My goal was to find, among 15 crystals that contain cadmium, one whose longitudinal speed of sound comes to 5.68 km/s within 0.09 km/s. I ran PBEsol calculations in SIESTA for one candidate at a time.

These are the candidates, each with its known mean atomic mass:

```
candidate           mean atomic mass (u)
BaCd2P2 (P-3m1)                     84.8
MnCdSe2 (R3m)                       81.3
CdTe (wurtzite)                    120.0
ZnInCdCuS4 (I-4)                    60.5
CdPdO2 (Pmna)                       62.7
CdSe (rock salt)                    95.7
CdHgSeS (P3m1)                     106.0
Cd3Pd (Cu3Au type)                 110.9
SrCdO2 (P4/mmm)                     58.0
MgZn2CdO4 (P3m1)                    41.4
CdO (wurtzite)                      64.2
Cd3SnS4 (Pm-3m)                     73.0
CdSnAs2 (P-4m2)                     95.2
Cd2SeS (I-42d)                      84.0
Cd8Te4SeS3 (P3m1)                   99.1
```

From what we already know about crystals that contain cadmium, a lower longitudinal speed of sound usually comes with a higher mean atomic mass. That guided the next pick. For MnCdSe2, my first calculation, I got 3.76 km/s. Too low. Next I took MgZn2CdO4, whose mean atomic mass is lower (41.4 u), and got 5.68 km/s. So this is the crystal I was looking for, and I stopped after two runs.